Among 8 crystals that contain tantalum, we look for one whose shear modulus comes to 39 GPa, allowing 2 GPa either way. We calculate the shear modulus with PET-OMat-S in UPET 0.3.1, one crystal at a time. The table below lists the formation energy of each candidate, known from earlier calculations.

```
candidate    structure  formation energy (eV/atom)
TaWC              P3m1                     -0.3611
TaNb2Al7Ni2         Cm                     -0.3024
Ta3Al2W3C4       P-3m1                     -0.2692
Ta2CoCu         P4/mmm                      0.0042
ZrTaV2Si8         C222                     -0.4340
Zr3TaC4           R-3m                     -0.8783
Ta2NbSiC2         I4mm                     -0.3220
Ti3TaAl8          Imm2                     -0.3925
```

Earlier calculations on crystals that contain tantalum show a trend that guides our choice: crystals of this kind with a higher formation energy mostly have a lower shear modulus.

1. We start with ZrTaV2Si8, whose shear modulus comes out as 110 GPa.
2. Since the value exceeds the target, the next candidate should have a higher formation energy. The calculation for Ta3Al2W3C4, whose formation energy is -0.2692 eV/atom, gives 120 GPa.
3. This is further from the target than before, which the rule of thumb did not predict for Ta3Al2W3C4. Clearly, other things besides the formation energy play a part. We keep searching. To bring the value down, a crystal with a higher formation energy is needed. Ta2CoCu, with a formation energy of 0.0042 eV/atom, gives 40 GPa.

Because this result is within the tolerance, this crystal is the one we were looking for.